# LuNbO4 (P-4m2): setting the volume per atom by changing the pressure

The target is a volume per atom of 10.6 Å³ for LuNbO4 (P-4m2), with a tolerance of 0.1 Å³. The pressure is varied, and each setting is calculated with PBEsol in the unnamed code. Only the values 0, 5, 10 and 20 GPa can be sampled in the calculations.

At 0 GPa, the first run gives 11.0 Å³. The last value was too high. It is known that pressure lowers the volume per atom. This points to 10 GPa as the next setting. The run gave 10.5 Å³. The value is within the tolerance. No further runs are needed. The search took two runs. The runs, interpolated, place an exact 10.6 Å³ at about 8.00 GPa.